**Tuning the film height of ZrSnSe4 (single layer) by biaxial strain in its plane**

For ZrSnSe4 (single layer), the film height depends on the biaxial strain in its plane. Using PET-OMat-S in UPET 0.3.1, we search for the biaxial strain in its plane that gives 3.152 Å, within 0.008 Å. Consider only -2.4, -1.2, 0, +1.2 and +2.4 %, since runs at any other setting are not possible here.

A first calculation at +2.4 % gives 3.110 Å. At the outermost setting the value is too low. The remaining candidates all lie on one side, and the next is 0 %. This run gives 3.195 Å.

The line through the two most recent results meets the target at roughly +1.2 %. Rounded to an available setting, this is +1.2 %, giving 3.154 Å. Since this agrees with the target 3.152 Å within the tolerance, the search stops here.

The complete sequence of runs is summarized below.

```
strain (%),height (Å)
2.4,3.110
0,3.195
1.2,3.154
```